# Screening films that contain selenium for a given ionisation energy

Here we search 13 films that contain selenium for an ionisation energy of 6.90 eV within 0.06 eV. We run PBEsol calculations in VASP, one candidate after the other.

The following table gives the band gap for each candidate, as obtained in earlier calculations.

\begin{tabular}{lrrr}
\hline
candidate & crystal structure & film & band gap (eV) \\
\hline
Ag2SeO4(001) & Fddd & 15.7 Å & 0.429 \\
Na2CdSnSe4(010) & C2/m & 4.0 Å & 2.074 \\
TlCuSe2(110) & I-42d & 8.3 Å & 0.195 \\
Pb2SeS(100) & P4/nmm & 6.4 Å & 0.528 \\
ZnHgTeSe(11-20) & R3m & 8.6 Å & 0.927 \\
TaAlSeO3(001) & – & 10 Å, Se at the surface & 1.166 \\
GaInSeS(100) & Pmn2\_1 & 7.7 Å & 1.140 \\
InAgSe2(110) & I-42d & 8.6 Å & 1.060 \\
Sb4Te5Se(010) & C2/m & 8.5 Å & 0.592 \\
MgCdSe2(11-20) & P3m1 & 8.5 Å & 2.031 \\
Ge4SnTe4Se(11-20) & R3m & 8.4 Å & 0.531 \\
Y3Al3Se2O7(11-20) & – & 8 Å, Se at the surface & 2.548 \\
Ag2Se(100) & P2\_12\_12\_1 & 4.5 Å & 1.248 \\
\hline
\end{tabular}

We can use what is known about films that contain selenium. In earlier results, those with a larger band gap mostly had a higher ionisation energy, and we choose the next candidate accordingly.

The first candidate is Sb4Te5Se(010), and its ionisation energy comes out as 4.77 eV. We fell short, so next comes Y3Al3Se2O7(11-20), whose band gap of 2.548 eV is larger. Its result is 6.94 eV. This crystal meets the target of 6.90 eV within the tolerance, so it is the one we were looking for. The search took two runs.